For V (bcc), the density of states near the Fermi level depends on pressure. The aim is a value of 1.67 states/eV per atom, within 0.01 states/eV per atom. The calculations are done with r2SCAN in GPAW. The settings at which a calculation may be performed are restricted to 0, 3, 6 and 12 GPa.

At 0 GPa, the first run yields 1.73 states/eV per atom. The first value was too high. It came from a setting at the end of the range. Every other setting lies on the same side. We try 6 GPa and get 1.67 states/eV per atom. This result is within the tolerance. In total the search used two runs.